At which pressure does the density of SiPbP2 (R3m) reach 5.21 g/cm³, within 0.02 g/cm³? Runs with LDA in VASP answer this. Only the settings 0, 1, 2 and 3 GPa are available for calculation, and no values in between can be run.

Starting at 0 GPa, the result is 4.88 g/cm³. It is known that pressure raises the density. Because the current value is too low, the next run used 1 GPa and obtained 5.07 g/cm³.

The last two runs, joined by a straight line, point to about 1.7 GPa. At 2 GPa, the nearest available setting, the result is 5.22 g/cm³. That result is within the tolerance, and the search stops after three runs.